Al2NiRu (P4/mmm): the biaxial strain in the (001) plane that gives a density of 6.986 g/cm³ within 0.010 g/cm³ is sought. Each run uses PBEsol in VASP. Runs are possible only at 0, +1, +2 and +3 %.

The starting run, at 0 %, yields 7.080 g/cm³.

As stretching a crystal usually lowers its density, a value that is too high calls for a step toward +1 %. That run gives 6.991 g/cm³.

That meets the target of 6.986 g/cm³ within tolerance. Search closed after two runs.